**Strain along [100] under uniaxial stress as a means of setting the density of TiTa (Cmmm)**

Using LAMMPS 22 Jul 2025 with EAM, we determine the strain along [100] under uniaxial stress at which the density of TiTa (Cmmm) comes to 10.684 g/cm³, allowing a tolerance of 0.004 g/cm³. Runs are limited to -2.4, -1.2, 0, +1.2 and +2.4 %, and no intermediate settings are available.

We begin at 0 %, which gives 10.634 g/cm³. So far the value is too low. It is known that stretching a crystal usually lowers its density. The search therefore moves to -2.4 %, which gives 10.685 g/cm³. The target value is thus reached within the tolerance, and the search ends at this point.